## Finding the biaxial strain in the (11-20) plane that gives AlN (wurtzite) the wanted band gap

This entry searches for the biaxial strain in the (11-20) plane at which the band gap of AlN (wurtzite) is 4.244 eV, allowing 0.020 eV. PBE+D3 calculations in SIESTA supply the values. Runs are possible only at the following settings: 0, +0.8, +1.6 and +2.4 %.

The run at +1.6 % comes out at 4.093 eV. This is below the target. To see how the value responds, I run at +0.8 % as well and get 4.178 eV. Linearly, the last two runs point to about +0.18 %. The run at 0 %, as close as the settings allow, gives 4.253 eV. With 4.253 eV at 0 %, the target of 4.244 eV is met. The search used three runs.